**Finding the biaxial strain in the (001) plane that gives Zr2Al3Ga3 (I-4m2) a desired density**

For Zr2Al3Ga3 (I-4m2), the biaxial strain in the (001) plane is sought at which its density comes to 5.74 g/cm³, within 0.01 g/cm³, by means of PET-OMAD-S calculations performed with UPET. Calculations are available only at -1.6, -0.8, 0, +0.8 and +1.6 %, so the answer can be given only in terms of these settings.

Starting at 0 %, the first run returns 5.87 g/cm³. It is established that stretching a crystal usually lowers its density. As the value found up to this point is too high, the search continued at +0.8 %, where the calculation gave 5.80 g/cm³. The last two runs, joined by a straight line, suggest that the target lies at about +1.49 %. The next run therefore uses +1.6 %, the nearest setting available, and gives 5.74 g/cm³. With this value inside the tolerance, the search is complete, having taken three runs in total.